I wanted to find the strain along [100] under uniaxial stress at which Fe4Co5Ni (P4/mmm) has a volume per atom of 11.30 Å³ (tolerance 0.01 Å³), so I ran VASP 6.6.1 with r2SCAN at several settings. Runs are possible only at -3, -1.5, 0, +1.5 and +3 %.

The first calculation was at 0 %. It came out at 11.25 Å³. The last result was too low, and since stretching a crystal usually gives it more volume, +1.5 % was the sensible next setting. That run gave 11.30 Å³. This meets the target of 11.30 Å³ within the tolerance, and I ended the search after two runs.